# Which of the crystals that contain indium has the wanted shear modulus

Among 11 crystals that contain indium, which one has a shear modulus of 136 GPa, within 5 GPa? Calculations with r2SCAN in VASP 6.6.1 check one candidate at a time.

Each candidate has a known mean nearest-neighbour distance from earlier calculations. See the table.

```
candidate   structure  mean nearest-neighbour distance (Å)
Al2GaInP4       P-4m2                                 2.39
La3In      Cu3Au type                                 3.59
In4As3P          Pmm2                                 2.60
In2Ru            Fddd                                 2.79
Sc3InN4         Pm-3m                                 2.28
InB3N4          P-43m                                 1.71
ScInN2         P4/mmm                                 2.29
InAlN2           P3m1                                 1.95
Sc2InN3        I4/mmm                                 2.24
InAu2          I4/mmm                                 2.82
CaIn        CsCl type                                 3.33
```

For crystals that contain indium, those with a larger mean nearest-neighbour distance mostly have a lower shear modulus. This guides the choice.

Start with ScInN2. The result is 126 GPa. Too low. Next is Sc2InN3, whose mean nearest-neighbour distance is smaller (2.24 Å). The result is 136 GPa. This crystal fits. The search stops here.